Target: mean nearest-neighbour distance of YFe2 (cubic Laves) equal to 2.633 Å within 0.005 Å, varying biaxial strain in the (111) plane. Method CHGNet 0.3.0, code the chgnet package. The setting can only take the values -4.5, -3, -1.5 and 0 %.

At 0 % the result is 2.724 Å.

The last value is too high, and stretching a crystal usually moves its atoms apart. The next setting is therefore -3 %, with a result of 2.663 Å.

The last two runs, joined by a straight line, reach the target at roughly -4.5 %. At -4.5 %, the nearest possible setting, the result is 2.634 Å.

The target was 2.633 Å, and this result is within the tolerance, which ends the search.